Here we search for the share of Ba replaced by Ca at which the band gap of BaTiO3 (cubic perovskite) equals 4.014 eV to within 0.010 eV, using PBE0 in VASP 6.6.1. We took structures that had already been relaxed with PBE. Calculations are only available at the following settings: 0, 25, 50, 75 and 100 %.

The first run, at 100 %, gives 4.089 eV. A first run at the outermost setting gave a value that was too high. The only way to go from there is toward the other end, so we tried 75 % next and got 4.016 eV. This is close enough to the target of 4.014 eV, and the search ends after two runs.